The pressure at which Y2Al5BN8 (P3m1) reaches the wanted minimum direct gap

In this part we want to find the pressure at which the minimum direct gap of Y2Al5BN8 (P3m1) reaches 2.27 eV, within 0.02 eV. To answer this we ran calculations with PBEsol in ABINIT 10.8.3. The structures we used were relaxed beforehand with a different method, PBE. Our choice was restricted to the settings we could actually run, which were 0, 3, 6 and 9 GPa.

We started at 0 GPa and got 2.23 eV.
The value from the first run, at the extreme setting, was too low. With only one direction left to go, we moved on to 3 GPa. This run gave 2.33 eV.
We could not find a setting that hits 2.27 eV within the tolerance. It sits between the results of the neighbouring settings 0 GPa and 3 GPa. Of these, 0 GPa comes closest with 2.23 eV. Drawing a straight line between them suggests the target would be reached at about 1.2 GPa.